For AgCl (rock salt), the pressure is sought at which the lattice parameter a comes to 5.53 Å within 0.01 Å. The runs use PBE in VASP 6.6.1. Calculations are available only at the following settings: 0, 2, 4, 6 and 8 GPa.

Starting at 0 GPa, the value comes out as 5.61 Å. It is known that pressure usually shortens the lattice parameters. As the value is too high, the search moves to 2 GPa and obtains 5.53 Å. With this value inside the tolerance, the search is complete after two runs.